To find a volume per atom of 13.55 Å³ within 0.50 Å³ among 12 crystals of space group P4/mmm, we calculated the candidates one at a time with PBEsol in the unnamed plane-wave code.

The table below gives the known mean atomic mass of each candidate.

| candidate | mean atomic mass (u) |
|---|---|
| Pb2TeS | 143.5 |
| BaGe2PbO6 | 58.6 |
| Sr6TeCN2 | 69.3 |
| In2CoCu | 88.0 |
| Ti2AlW | 76.6 |
| PdMoSi2 | 64.6 |
| GaAlSb2 | 85.1 |
| Ba2TiPbO6 | 62.6 |
| KLaHf2Se6 | 100.9 |
| Al2PtIr | 110.3 |
| InCuAu2 | 143.1 |
| Ti2AlCu | 46.6 |

The choice is guided by earlier results for crystals of space group P4/mmm, where the volume per atom is mostly larger when the mean atomic mass is higher.

We start with InCuAu2, which gives 16.59 Å³. That is too high, so next comes a crystal with a lower mean atomic mass: Al2PtIr, at 110.3 u. It gives 13.89 Å³. This is the crystal the search was after, found after two runs.